This search finds the share of Na replaced by Li for which the density of NaI (rock salt) equals 3.914 g/cm³ within 0.020 g/cm³. Calculations: SevenNet-0, SevenNet. Calculations exist for 0, 25, 75 and 100 % and for no other settings.

Starting at 0 % yields 3.603 g/cm³.

After a first run at the end of the range that came out too low, only one direction is left. 25 % gives 3.676 g/cm³.

The value moved toward the target but stopped short. At 100 %, further on, it is 4.066 g/cm³.

A linear estimate from the last two runs points to about 71 %. We run the nearest setting, 75 %, and get 3.912 g/cm³.

This is within the tolerance, so the search ends.

The following table gives every run in sequence.

| share replaced (%) | density (g/cm³) |
|---|---|
| 0 | 3.603 |
| 25 | 3.676 |
| 100 | 4.066 |
| 75 | 3.912 |